# Setting the Young's modulus of TiPtGe (half-Heusler) by pressure

At what pressure does the Young's modulus of TiPtGe (half-Heusler) reach 162.1 GPa, within 1.0 GPa? Calculations with PET-OMAD-S in UPET answer this. The choice of setting is limited to 0, 3, 6 and 12 GPa.

The first setting tried is 0 GPa. It yields 155.3 GPa.

The value from the first run is too low. That run used an extreme setting, so every remaining setting lies on one side. We try 3 GPa next and get 162.2 GPa.

Close enough to the target of 162.1 GPa. The search ends after two runs.

An interpolation between runs puts exactly 162.1 GPa at about 2.96 GPa.